### Selection of a crystal of prescribed minimum direct gap from crystals of space group R3m

The target is a minimum direct gap of 1.437 eV ± 0.200 eV. Among 11 crystals of space group R3m, candidates are calculated one by one using HSE06 (VASP 6.6.1). All structures had been relaxed with PBE prior to these calculations. The following table lists the known mean atomic mass of each candidate.

| candidate | mean atomic mass (u) |
|---|---|
| Al4SbAs3 | 56.8 |
| BaTiO3 | 46.6 |
| MgHgTeSe | 107.9 |
| GaInSbAs | 95.3 |
| Al5As2P3 | 37.8 |
| SrZrO3 | 45.4 |
| Al2Ga3P5 | 41.8 |
| CdPbTeSe | 131.5 |
| LaScSb2O6 | 52.3 |
| AlBAs2 | 46.9 |
| Al5AsP4 | 33.4 |

Earlier results for crystals of space group R3m show that a higher mean atomic mass mostly accompanies a smaller minimum direct gap. This trend guides the choice of candidates.

Initial candidate: SrZrO3, with 5.453 eV. The next candidate, CdPbTeSe, has a higher mean atomic mass of 131.5 u, chosen because the last result was too high. Its result is 1.304 eV. The crystal therefore matches the target of 1.437 eV within tolerance, after two runs.